What we want is the biaxial strain in its plane at which AlGaIn4Te3Se3 (single layer) has an effective hole mass of 2.288 mₑ, give or take 0.050 mₑ. To find it, we run PBE calculations in VASP. For the structures, we used ones already relaxed with r2SCAN, a separate method from the one used here. Our options for the calculation are -1.5, -0.75, 0, +0.75 and +1.5 %. Any answer has to be one of these.

Starting with 0 %, the result is 2.682 mₑ. Higher than we want. A single run can't show the direction, so we take −1.5 % next and get 3.002 mₑ. A linear estimate from the last two runs points to about +1.85 %. Taking the nearest available setting, +1.5 %, we get 2.153 mₑ. From a linear estimate based on the last two runs, the target should be near +1.02 %, so the next run is at +0.75 %, the nearest available, giving 2.409 mₑ. Neither +0.75 % nor +1.5 % gets within the tolerance, even though 2.288 mₑ lies between their results and they are neighbouring settings. So no setting fits. +0.75 % is the nearer one at 2.409 mₑ, and a straight-line estimate gives about +1.10 %.